The question is which of 13 crystals that contain indium has a mean nearest-neighbour distance of 2.65 Å, within 0.03 Å. We calculate the mean nearest-neighbour distance one candidate at a time with PET-OMat-S in UPET.

The mean atomic mass of each candidate is already known and is listed below.

| candidate | mean atomic mass (u) |
|---|---|
| AlIn2BN4 (Cm) | 40 |
| In4Ag3AuI4N4 (C2) | 96 |
| GaIn2SbN2 (Imm2) | 75 |
| Sr4In2PN (Amm2) | 78 |
| In2CuAuSn6 (C2) | 120 |
| Al2InP3 (Cmc2_1) | 44 |
| In6Sb3As2P (P3m1) | 103 |
| Sc2Al2GaInN6 (P1) | 34 |
| AlIn4Sb2As3 (Cm) | 95 |
| AlGaIn2S6 (P-6m2) | 52 |
| Sr3Zr3In2N2 (P-4m2) | 79 |
| GaIn3Sb4 (Cm) | 113 |
| AlIn2SbAs2 (Imm2) | 88 |

Earlier results for crystals that contain indium show that a higher mean atomic mass mostly goes with a larger mean nearest-neighbour distance. We use that to guide the choice. Starting with Sr3Zr3In2N2, we get a mean nearest-neighbour distance of 2.56 Å. Too low. Next is AlIn2SbAs2, whose mean atomic mass is higher at 88 u, and it gives 2.64 Å. This is the crystal we were looking for, so the search stops after two runs.